What strain along [0001] under uniaxial stress puts the volume per atom of LaYO3 (P3m1) at 14.850 Å³? Within 0.009 Å³ is good enough. We try settings one by one with SCAN in VASP. We can't pick any setting we like. We can run at -0.75, 0, +0.75 and +1.5 %, and only there.

We start at 0 %. That gives 14.906 Å³. So far the value is too high. We know that stretching a crystal usually gives it more volume. So the next setting is -0.75 %. It gives 14.850 Å³. That is inside the tolerance. We end the search after two runs.